Among 8 crystals of four elements, one with an effective electron mass within 0.020 mₑ of 0.303 mₑ is sought. Calculations are performed with PBEsol in Quantum ESPRESSO 7.5 for a single candidate at a time.

The table below lists the band gap of the candidates, taken from earlier calculations.

| candidate | structure | band gap (eV) |
|---|---|---|
| AlIn2AsP2 | Cm | 0.869 |
| Y2AlIn3N6 | Cm | 0.587 |
| Sr2ZrHfO6 | R3m | 3.653 |
| YSc3Al2N6 | Cm | 2.026 |
| Mg2Cd2HgS5 | R3m | 0.831 |
| La2AlInO6 | R-3 | 4.193 |
| AlAgPt3O8 | R3m | 1.077 |
| MgZnGe2O6 | C2/c | 2.425 |

Since earlier results for crystals of four elements show a larger effective electron mass mostly where the band gap is larger, the candidates are chosen with this in view.

For Sr2ZrHfO6, the first candidate, the effective electron mass comes out as 0.640 mₑ. The value is above the target. A smaller band gap is therefore sought, and MgZnGe2O6 (2.425 eV) is calculated next, giving 0.309 mₑ. Accordingly, this is the crystal sought, and the search is concluded.